At which strain along [11-20] under uniaxial stress does the transverse strain of SrMg2Bi2 (P-3m1) reach -0.3 %, within 0.1 %? We answer this with PBEsol calculations in GPAW. Runs can be carried out only at -2.4, -1.2, +1.2 and +2.4 %, with no intermediate settings.

The search begins at -1.2 %, with a result of 0.3 %. The value obtained so far is too high. It is known that a crystal that is stretched in one direction usually shrinks across it, so the search moves to +2.4 % and obtains -0.6 %. A straight line through the last two runs reaches the target at about +1.2 %. The nearest available setting, +1.2 %, gives -0.3 %. The result is close enough to the target of -0.3 %, so no further runs are needed.